**Finding the share of Si replaced by C that gives Si (diamond) a target Poisson's ratio**

At which share of Si replaced by C does the Poisson's ratio of Si (diamond) come to 0.0845, within 0.0070? To answer this, PET-OMat-S calculations are run in UPET at several settings. No run can be made at settings other than 0, 37.5, 62.5, 75 and 100 %.

The search starts at 0 %, where the result is 0.2185. Because the first run was made at an extreme setting and came out too high, every remaining choice lies on one side of it. The workflow therefore moves to 37.5 %, and this run returns 0.1909. The change was in the right direction but too small. Moving further, to 62.5 %, gives 0.1541. This is closer, but the target has not yet been reached. The next run continues in the same direction, at 100 %, and gives 0.0811. The search is complete after four runs, because this value is within the tolerance.